This search looked for the biaxial strain in the (0001) plane that brought the effective hole mass of AlGa3O6 (R3) to 1.57 mₑ, within 0.01 mₑ, using PBEsol calculations in the unnamed code. Only -0.8, 0, +0.8 and +1.6 % were available as settings for the runs.

At 0 %, the first result was 1.49 mₑ. The value fell short of the target, and one run alone gave no direction. A run at +0.8 % followed and gave 1.57 mₑ. The result matched the target of 1.57 mₑ within the tolerance, and no further runs were made.